## A crystal with a chosen effective electron mass among crystals that contain indium

To find, among 12 crystals that contain indium, the one with an effective electron mass of 0.401 mₑ, within 0.010 mₑ, I calculated the candidates one by one using PBEsol in ABINIT 10.8.3. From earlier calculations, the minimum direct gap of each candidate is already known, as the table below shows.

```
candidate    structure  minimum direct gap (eV)
Al2GaIn3P6        P3m1                     0.79
MgGa3InCdO8        R3m                     1.89
InAlSb2          P-4m2                     0.48
YInO3             P3m1                     2.00
ScAlGaInO6          Cm                     2.87
CaIn2Te4           I-4                     1.31
ScGa2InO6           R3                     2.90
InF3              R-3c                     4.21
LiInO2        I4_1/amd                     2.53
Al3InO6             Cm                     1.73
Al2GaInO6        P-3m1                     2.77
ZnIn4CdO8        F-43m                     1.14
```

For crystals that contain indium, earlier results show the minimum direct gap and effective electron mass mostly rise together: where the minimum direct gap is larger, the effective electron mass is mostly larger as well. That guided the choice.

The search began with MgGa3InCdO8, at 0.225 mₑ. This was too low, which called for a larger minimum direct gap. I chose ScGa2InO6 at 2.90 eV, and the result was 0.306 mₑ. A straight line through the last two results puts the target at a minimum direct gap of about 4.08 eV. Of the crystals left, InF3 comes nearest, at 4.21 eV, and it gave 0.492 mₑ. We have now finished three runs without finding a suitable crystal. Taken together, the search rule and the results suggest a minimum direct gap somewhere between 2.90 eV and 4.21 eV, with 0.401 mₑ as the value we were after, but there is no candidate left to try in that range. For reference, the closest value came from InF3, which gave 0.492 mₑ.